Finding a crystal with a given density among crystals that contain bismuth

I search 12 crystals that contain bismuth for a density of 15.23 g/cm³, within 0.20 g/cm³, calculating each candidate in turn with r2SCAN in VASP.

The mean atomic mass of all candidates is known beforehand. It is given in the following table.

```
candidate   structure  mean atomic mass (u)
V4Fe4BiAs3      P-43m                    72
InNi4Bi         P-6m2                    93
Ca8Bi3SbO2       Amm2                    79
Sr2FeBiO6      P4/mmm                    54
Cs2RbBiF6       Fm-3m                    67
InAuBi         P4/nmm                   174
AgBiTe2          R-3m                   143
BiP               R3m                   120
Au4PbBi         F-43m                   201
SrLa3Bi2         Immm                   154
Bi4Se4I3Cl         Pm                   131
LuBi2ClO4      P4/mmm                    87
```

The choice follows what earlier results show for crystals that contain bismuth, namely that the density tends to rise with the mean atomic mass.

My first run is for Cs2RbBiF6, and the result is 4.74 g/cm³. That is too low, so I take a crystal with a higher mean atomic mass next: Au4PbBi, whose mean atomic mass is 201 u. It gives 15.36 g/cm³. The result lies within the tolerance, so this crystal is the one sought.